Using PET-OMAD-S in UPET, the formation energy is calculated for candidates from a set of 10 crystals that contain indium, one after another, until one reaches -0.0823 eV/atom within 0.0200 eV/atom.

For all candidates, the mean atomic mass is available in advance, as shown below.

```
candidate      structure  mean atomic mass (u)
Sc2AlInN4           P2/m                    36
In2B4Sb5N           P3m1                    75
AlIn2AsP2           Imm2                    66
InCuAu      half-Heusler                   125
GaInAsP             Pmm2                    73
TiInAu      half-Heusler                   120
InB3N4             P-43m                    25
AlGa2In3N6          P31m                    50
InAs           rock salt                    95
InAgI2            I4/mcm                   119
```

Earlier results for crystals that contain indium show that those with a higher mean atomic mass mostly have a higher formation energy. This guides the choice of candidates. The first calculation is made for InAgI2 and yields -0.4151 eV/atom. Since the result is below the target, a crystal with a higher mean atomic mass is chosen next. This is InCuAu, whose mean atomic mass is 125 u, and its result is 0.0396 eV/atom. The result lies above the target, so the search turns to TiInAu, whose mean atomic mass of 120 u is lower. Its calculated value is -0.3049 eV/atom. The interval from 120 u to 125 u is where, according to the results and the guiding rule, the mean atomic mass of the wanted crystal should lie. None of the candidates not yet computed falls inside it, and the search therefore ended without a result. Its closest approach was InCuAu, at 0.0396 eV/atom.